### Finding the pressure that gives Rb2S (antifluorite) the wanted density

To find the pressure that brings the density of Rb2S (antifluorite) to 3.236 g/cm³, within a tolerance of 0.030 g/cm³, a sequence of PET-MAD-S 1.6+D3(BJ) calculations was run with UPET. Because runs can be performed only at 0, 2, 4 and 6 GPa, the discussion that follows is confined to these settings.

At 0 GPa, the initial calculation yields 2.960 g/cm³.

The result so far was too low, and since pressure raises the density, the next run used 4 GPa, which gave 3.446 g/cm³.

A linear estimate based on the two latest runs gives roughly 2.3 GPa, and the calculation at the closest available setting, 2 GPa, returns 3.229 g/cm³.

The result is therefore close enough to the target, and the search concluded after three runs.